This entry tracks a search over biaxial strain in the (001) plane for BaMoO4 (I4_1/a). The target is a minimum direct gap of 4.008 eV within 0.007 eV, and each run uses PBEsol in Quantum ESPRESSO. Only -3, -1.5, 0, +1.5 and +3 % are available as settings for the runs.

First run at 0 %: 4.047 eV.

The value lies above the target. Since one run cannot tell which direction helps, a second is made at -3 %, with 4.138 eV.

A straight line through the last two runs reaches the target near +1.3 %. The nearest available setting is +1.5 %, which gives 4.013 eV.

This meets the tolerance. Search finished.